Here we have 12 crystals that contain potassium, and we look for one with a maximum zone-centre phonon frequency without LO shift of 130.1 cm⁻¹, within 20.0 cm⁻¹. The maximum zone-centre phonon frequency without LO shift is calculated for one candidate at a time with PBE in VASP.

From earlier calculations we already know the bulk modulus of each candidate. Here they are:

| candidate | bulk modulus (GPa) |
|---|---|
| CsKTe3 (Cmc2_1) | 11 |
| KYF4 (R-3m) | 49 |
| KF (rock salt) | 30 |
| CsKSnCl6 (F-43m) | 10 |
| KNaGeF6 (F-43m) | 33 |
| K2Mg2SbP (P3m1) | 21 |
| CsKI2 (P-3m1) | 9 |
| K2Ca2BiAs (P4mm) | 19 |
| KAgSnF6 (F-43m) | 35 |
| KNaHI (P4mm) | 12 |
| K2BrCl (P4/mmm) | 17 |
| K2Pb2SbP (P3m1) | 19 |

Earlier results tell us something useful about crystals that contain potassium: when the bulk modulus is higher, the maximum zone-centre phonon frequency without LO shift is mostly higher as well. This guides which candidate we pick.

We start with K2Ca2BiAs. Its maximum zone-centre phonon frequency without LO shift comes out as 198.1 cm⁻¹. We are above the target, which points to a lower bulk modulus. The next candidate is K2BrCl, with a bulk modulus of 17 GPa, and it gives 130.5 cm⁻¹. We have found our crystal, so the search is finished.